Looking for a target refractive index among crystals of three elements

Which of these 16 crystals of three elements reaches a refractive index of 2.84 (within 0.10)? We check one candidate after another with AK13 calculations in VASP 6.6.1. We relaxed the structures with r2SCAN first and then ran the calculations on them. For each candidate, the band gap is already known from earlier calculations:

\begin{tabular}{lr}
\hline
candidate & band gap (eV) \\
\hline
CaAl2C2 (P-3m1) & 1.5 \\
HfCdO3 (R-3) & 4.3 \\
SrAl2C2 (P-3m1) & 1.1 \\
ScPO4 (Cmmm) & 2.2 \\
ZrHfO4 (Pmmn) & 4.7 \\
ScAsO4 (Cmmm) & 1.9 \\
Al2TeSe4 (I4/m) & 2.1 \\
CdCN2 (R-3m) & 3.0 \\
Ca2ZnO3 (P-3m1) & 4.3 \\
Ba2Cu2O3 (C2/m) & 2.8 \\
NbRuAs (half-Heusler) & 0.5 \\
ZnSnO3 (R3c) & 2.3 \\
NbRuBi (half-Heusler) & 0.6 \\
CdSnO3 (R-3) & 2.4 \\
ScNbO4 (P2/c) & 3.8 \\
CdSiO3 (R-3) & 3.6 \\
\hline
\end{tabular}

In earlier results for crystals of three elements, the crystals with a lower refractive index were mostly the ones with a larger band gap, so we use the band gap to guide the search. The first candidate is ScAsO4, and its refractive index comes out as 2.07. That is too low, so we pick a crystal with a smaller band gap next: NbRuBi, whose band gap is 0.6 eV. It gives 4.92. Drawing a straight line through the last two points, the target should be near a band gap of 1.5 eV. We take CaAl2C2 (1.5 eV), the nearest one left, and get 2.77. This crystal meets the target of 2.84 within the tolerance, and the search ends.